Target: a minimum direct gap of 1.164 eV ± 0.080 eV, sought among 13 crystals of three elements. Each candidate is a separate PBEsol+D3 calculation in SIESTA. All structures were relaxed with r2SCAN in an earlier step, and were not relaxed again for these calculations.

The mean atomic mass of each candidate is already known and is listed below.

| candidate | mean atomic mass (u) |
|---|---|
| K2TeBr6 (Fm-3m) | 76.14 |
| KH2N (P4_2/ncm) | 13.78 |
| La3SiI5 (P-1) | 119.92 |
| Al2SiO5 (P-1) | 20.26 |
| AlIn3N4 (Pc) | 53.43 |
| Al2PN (Cm) | 24.74 |
| Sr3Si2P4 (C2/c) | 49.21 |
| SnSiO4 (P2) | 35.13 |
| Sr3Si2Sb4 (C2/c) | 89.56 |
| AlAgTe2 (I-42d) | 97.51 |
| Ga5InP6 (P3m1) | 54.11 |
| Ga3InN4 (R3m) | 47.50 |
| MgZnO2 (Cm) | 30.42 |

For crystals of three elements, earlier results link a higher mean atomic mass to a smaller minimum direct gap in most cases, so candidates were chosen with this in mind.

1. The first candidate is La3SiI5, with a minimum direct gap of 0.400 eV.
2. As the result falls short of the target, the next candidate has a lower mean atomic mass. AlAgTe2 (97.51 u) yields 1.218 eV.

The search ends with this crystal, whose result is within the tolerance.